This section records a search for the pressure at which the mean nearest-neighbour distance of SiS2 (I-42d) equals 2.1321 Å to within 0.0010 Å. All runs used PET-MAD-S 1.6 in UPET. The answer has to come from runs at 0, 1.5, 3 and 6 GPa, as I cannot run at any other setting.

A first calculation at 0 GPa gives 2.1399 Å.

The current value is too high. From physics, pressure usually brings the atoms closer together. The next setting is therefore 1.5 GPa, and there the value is 2.1321 Å.

With this result the search is finished, after two runs in total.